Determination of the share of N replaced by As at which InN (zinc blende) attains a specified volume per atom

A value of the share of N replaced by As is sought for which InN (zinc blende) has a volume per atom of 18.09 Å³, within 0.60 Å³. The volume per atom is calculated with r2SCAN using VASP. Only the settings 0, 25, 50, 75 and 100 % can be used for runs.

The initial run is carried out at 50 % and gives 21.36 Å³.

As the result is too high and a single run does not indicate the direction, a second calculation is performed at 25 %, yielding 18.38 Å³.

The result agrees with the target, 18.09 Å³, to within the tolerance. The search is therefore stopped.